Which crystal has a volume per atom of 11.3 Å³, within 0.4 Å³? There are 14 crystals that contain scandium to choose from. We calculate the volume per atom for one at a time, with r2SCAN in VASP.

The mean atomic mass is known in advance for each crystal. Here are the values.

\begin{tabular}{lrr}
\hline
candidate & structure & mean atomic mass (u) \\
\hline
Sc2CuO4 & I4/mmm & 31 \\
LaScTaNbO8 & P2 & 49 \\
ScTaO4 & I4\_1md & 48 \\
Sc2GeS4 & I4/mmm & 42 \\
YSc4Al2N7 & Cm & 30 \\
Sc3AlO6 & R-3 & 26 \\
Sc2TaNbO8 & Immm & 41 \\
YSc3In4N8 & P3m1 & 50 \\
YSc2InN4 & P4/mmm & 44 \\
ScSiO & R-3m & 30 \\
Sc3InN4 & P-6m2 & 38 \\
ScGaN2 & C2/m & 36 \\
ScAg3Bi2Se6 & P-3m1 & 105 \\
Y3Sc2AlN6 & Cm & 39 \\
\hline
\end{tabular}

Among crystals that contain scandium, a higher mean atomic mass mostly goes with a larger volume per atom. This is known from earlier results, and it guides our choice.

1. The search begins with ScSiO, which gives 14.7 Å³.
2. The value is above the target. The next candidate should have a lower mean atomic mass. We take Sc3AlO6, whose mean atomic mass is 26 u. The result is 10.9 Å³.

So this is the crystal we wanted. The search took two runs.